For WSnSeS3 (P3m1), the task is to tune the biaxial strain in the (0001) plane until the volume per atom is 21.021 Å³ to within 0.050 Å³. The calculations were done with r2SCAN+D3(BJ) in GPAW. Runs are limited to -1, 0, +1 and +2 %, and no other settings are available.

I started at 0 % and got 20.683 Å³.

The value so far is too low. Since stretching a crystal usually gives it more volume, the next setting to try is +2 %, which gave 21.340 Å³.

Going by a straight line through the previous two points, the target should be near +1.0 %. At +1 %, the nearest setting on offer, the result is 21.006 Å³.

This one is inside the tolerance, which ends the search.